### Selection of crystals that contain zinc by minimum direct gap

To find which of 11 crystals that contain zinc came to a minimum direct gap of 1.970 eV, within 0.100 eV, candidates were calculated singly in SIESTA 5.4.2 with PBEsol+D3(BJ). The volume per atom of each candidate, known from earlier calculations, was as follows.

| candidate | structure | volume per atom (Å³) |
|---|---|---|
| Zn2HgTe2Se | I-4m2 | 28.01 |
| MgZnSe2 | P6_3mc | 24.08 |
| Zn3HgSe2S2 | Pmm2 | 22.03 |
| ZnO | wurtzite | 11.59 |
| ZnCdSe2 | R3m | 24.87 |
| MgZnO2 | P3m1 | 11.68 |
| Mg4ZnO5 | Immm | 9.31 |
| BaZnC2O6 | R-3m | 11.90 |
| Zn4SeS3 | Pm | 19.38 |
| Zn3SeS2 | Imm2 | 20.16 |
| Zn2BrCl3 | P-6m2 | 24.59 |

The search was guided by a trend seen earlier for crystals that contain zinc: where the volume per atom was larger, the minimum direct gap was mostly smaller.

For the first candidate, Mg4ZnO5, the result was 3.651 eV.

The value lay above the target, so Zn3SeS2, with a larger volume per atom (20.16 Å³), followed. It gave 1.983 eV.

This was the crystal sought, and the search ended after two runs.